The task is to find a biaxial strain in the (10-10) plane for Zn2HgTe2Se (P3m1). At that biaxial strain in the (10-10) plane, the density should be 6.328 g/cm³, within 0.010 g/cm³. Calculations with Stillinger-Weber in LAMMPS answer this. The settings at which a calculation may be performed are restricted to 0, +1.5, +3 and +4.5 %.

The first result is 6.514 g/cm³. It comes from the run at 0 %.
So far the result was too high. It is known that stretching a crystal usually lowers its density. That pointed to +3 % as the next setting. The run gave 6.327 g/cm³.
This is within the tolerance. The search ends here.
The runs can be interpolated. They place the exact value of 6.328 g/cm³ near +2.98 %.